For Si (diamond) we are looking for the share of Si replaced by C that gives a lattice parameter a of 4.9678 Å, with a tolerance of 0.1000 Å. The calculations use BLYP in Quantum ESPRESSO. The list of possible settings is short: 0, 25, 50, 75 and 100 %. Nothing outside that list can be run.

A first run at 75 % gives 4.0548 Å. Too low so far, and one run doesn't tell us the direction. We try 50 % next and get 4.4187 Å. The last step helped but didn't go far enough. At 0 %, further along, we get 5.5421 Å. From the last two runs, a linear estimate says about 26 %. We go to 25 %, as close as we can get, and the result is 4.9894 Å. This is close enough to 4.9678 Å, and we can stop after four runs.